# Finding the uniaxial strain along z that gives AlN (zinc blende) a target minimum direct gap

Which uniaxial strain along z gives AlN (zinc blende) a minimum direct gap of 4.94 eV, within 0.01 eV? We address this with r2SCAN calculations in the unnamed plane-wave code. Calculations are available only at -3, -2.5, -2, -1.5, -1, -0.5 and 0 %.

The initial setting is 0 %. It yields 4.84 eV. The first run used a setting at one end of the range and gave a value that is too low. Only settings on one side remain. The next run therefore uses -1.5 %, which gives 4.94 eV. This agrees with the target within the tolerance, and the search ends.